Sought: the biaxial strain in the (0001) plane at which ZnSnO3 (R-3) has a band gap of 1.29 eV, within 0.02 eV. Calculated with PBE in FLEUR. The crystal structures had been relaxed with PBEsol before these calculations. The settings open to calculation are 0, +1, +2 and +3 %, and no others.

Starting at 0 % gives 1.51 eV. The result of the first run, made at an end of the range, is too high. Only settings on one side are left, and +1 % comes next, giving 1.41 eV. By a straight line through the last two runs, the target lies near +2.2 %. At +2 %, the nearest available setting, the result is 1.29 eV. This meets the target within the tolerance. The search ends after three runs.